Here I look among 8 crystals that contain sodium for one with an effective electron mass of 0.18 mₑ within 0.02 mₑ, calculating each candidate in turn with WC in GPAW 26.7.0. Here is the band gap of each candidate as known from earlier calculations.

```
candidate	structure	band gap (eV)
Ba2NaLiPd2H6	P-3m1	1.2
Na3P	ReO3 type	0.3
NaCNO	R3m	4.5
NaGa2TlTe4	I422	0.8
NaGeNO	R3m	0.3
K2Na2Br2O	I4/mmm	1.2
NaZn2TlF6	Pmm2	3.7
NaN3	R-3m	4.1
```

Earlier results for crystals that contain sodium show that those with a larger band gap mostly have a larger effective electron mass. I use this to choose the next candidate.

I begin with K2Na2Br2O and get an effective electron mass of 0.37 mₑ.

The value is too high, so the next candidate is Na3P, with a smaller band gap of 0.3 eV. It yields 0.17 mₑ.

This crystal meets the requirement, and the search ends.